Among 14 crystals of space group R3m, a crystal with a density of 4.39 g/cm³, within 0.10 g/cm³, was sought. The density was calculated for one candidate at a time with PET-MAD-S 1.6+D3(BJ) in UPET.

Known values of the mean atomic mass for the candidates are as follows.

\begin{tabular}{lr}
\hline
candidate & mean atomic mass (u) \\
\hline
KYI2F2 & 69.97 \\
BaSrCa2N2Cl2 & 50.50 \\
WSeS & 98.29 \\
Cd7Se3S4 & 82.29 \\
NaNbO3 & 32.78 \\
ScBi2SbTe6 & 135.03 \\
Zn3Cd2SeS4 & 62.82 \\
AlIn4Sb5 & 109.51 \\
GaSe & 74.35 \\
Zn2CdHgSe4 & 94.96 \\
ZnGeN2 & 41.51 \\
ZnHgS2 & 82.52 \\
BiSbTeSe2 & 123.26 \\
GaAgTeS & 84.31 \\
\hline
\end{tabular}

Within crystals of space group R3m, earlier results link a higher mean atomic mass to a higher density in most cases. The candidates were chosen on this basis.

The search starts with ZnHgS2, which gives 6.15 g/cm³.

Too high. Moving to a lower mean atomic mass, the next candidate is ZnGeN2 (41.51 u), which yields 6.05 g/cm³.

The value lies above the target. NaNbO3, whose mean atomic mass is lower at 32.78 u, was calculated next and gives 4.42 g/cm³.

This crystal is the one sought, and the search ends after three runs.